The question addressed is at which pressure the density of LuAuSn (half-Heusler) comes to 11.55 g/cm³, within 0.02 g/cm³. It is answered with PBEsol calculations in SIESTA 5.4.2. The available settings are limited to 0, 1, 2 and 3 GPa.

At 2 GPa, a value of 11.76 g/cm³ is obtained in the first run. The value obtained so far is too high. Since pressure raises the density, 0 GPa was run next, and 11.54 g/cm³ was obtained. The target of 11.55 g/cm³ is thereby met within the tolerance. No further runs are needed. Exactly 11.55 g/cm³ is estimated, by interpolation, to be reached at about 0.09 GPa.